The aim was to find the biaxial strain in the (0001) plane at which Co3Pd (R-3m) has a Fermi velocity of 3.480 ×10⁵ m/s, to within 0.010 ×10⁵ m/s, using rSCAN calculations in VASP. The crystal structures had been relaxed beforehand with PBE. The available runs are restricted to -2.25, -1.5, -0.75 and 0 %, and intermediate settings were not computed.

The first run, at 0 %, gives 3.313 ×10⁵ m/s.

With the first run at an extreme setting giving too low a value, there was only one way to go, and −0.75 % was run next, giving 3.386 ×10⁵ m/s.

The last two runs, joined by a straight line, suggest roughly −1.72 %, and the nearest setting we could use, −1.5 %, yields 3.480 ×10⁵ m/s.

This is within the tolerance, which ends the search after three runs.